We determine the biaxial strain in the (0001) plane at which GaInP2 (P3m1) has a mean nearest-neighbour distance of 2.4086 Å. The tolerance is 0.0020 Å. Calculations use MACE-MPA-0+D3(BJ) as implemented in MACE. Calculations are available only at -4.5, -3, -1.5 and 0 %.

We begin with −4.5 %, which gives 2.3952 Å. The current result is too low. It is known that stretching a crystal usually moves its atoms apart. This points to −3 %, which yields 2.4080 Å. This is within the tolerance, so no further run is needed.